At what pressure does the volume per atom of ZrZn2 (cubic Laves) come to 15.66 Å³, to within 0.07 Å³? I looked for it with PBEsol, run in the unnamed code. The runs are limited to -2, -1, 0, 0.3, 0.7, 1.5, 3, 5, 7.5 and 10 GPa.

The first run, at 0 GPa, gives 16.07 Å³.

The current value is too high. The relevant fact here is that pressure lowers the volume per atom. Following it, the next setting is 3 GPa. That run gives 15.69 Å³. That is close enough to the target of 15.66 Å³, and I stopped there.